The question here is which pressure sets the lattice parameter c of LaZn2 (P6/mmm) to 3.429 Å, within 0.007 Å, and we answer it with PBEsol calculations in the unnamed code. Only the settings 0, 1, 2, 3 and 4 GPa are open to calculation.

Our first run uses 4 GPa and returns 3.365 Å. So far the result is too low, and pressure usually shortens the lattice parameters. The search therefore continues with 3 GPa and obtains 3.397 Å. A straight line through the last two runs reaches the target at about 2.0 GPa. The nearest available setting is 2 GPa, and it gives 3.431 Å. The value falls within the tolerance, and the search concludes here.